Which biaxial strain in the (001) plane brings the volume per atom of Co3NiSi8 (C2/m) to 13.15 Å³, give or take 0.01 Å³? The calculations below, done with MACE-MPA-0 in MACE, settle it. As for the grid, it covers -1, -0.5, 0, +0.5 and +1 % and nothing in between, since no other settings could be run.

At 0 %, the first calculation comes out at 13.04 Å³. The value so far is too low. Since stretching a crystal usually gives it more volume, the next setting to try is +0.5 %, which gave 13.10 Å³. The last two results, joined by a straight line, hit the target at roughly +0.92 %. So next is +1 %, giving 13.15 Å³. That matches 13.15 Å³ within tolerance, so the search is done.

All runs in one place, in the order they were done:

```
strain (%)	volume per atom (Å³)
0	13.04
0.5	13.10
1	13.15
```